Calculations with HSE06@PBE in GPAW 26.7.0 are used to find the strain along [110] under uniaxial stress at which BaSn2PbO6 (P4/mmm) has a band gap of 2.90 eV, to within 0.01 eV. The calculations used crystal structures that had been relaxed beforehand with r2SCAN. The choice is limited to -1.6, -0.8, 0, +0.8 and +1.6 %, because runs were possible only at these settings.

A first run at 0 % results in 2.86 eV. Too low so far, and with only one run the direction is not known. A second run at +0.8 % gives 2.80 eV. A straight line through the last two runs reaches the target at about −0.53 %. The nearest available setting is −0.8 %, which gives 2.90 eV. The result lies close enough to 2.90 eV to count as a match, and the search stopped here.

The following table gives every run from this section in the order of calculation.

| strain (%) | band gap (eV) |
|---|---|
| 0 | 2.86 |
| 0.8 | 2.80 |
| −0.8 | 2.90 |